# Finding the thickness of a film with (11-20) faces at which GaP (wurtzite) reaches a target ionisation energy

The goal is an ionisation energy of 5.87 eV for GaP (wurtzite), within 0.02 eV, by adjusting the thickness of a film with (11-20) faces. The runs below were done with rSCAN in GPAW 26.7.0. Before these calculations, the structures had been relaxed with a different method, PBEsol. The set of settings is fixed at 3.8, 5.7, 7.7 and 9.6 Å, and runs outside that set are not possible.

Starting at 5.7 Å, the calculation gives 5.97 eV. Since the result is too high and a single run cannot tell the direction, I checked 7.7 Å as well. The result there is 5.88 eV. This is within tolerance. The answer is 7.7 Å, with 5.88 eV against the target of 5.87 eV, found in two runs.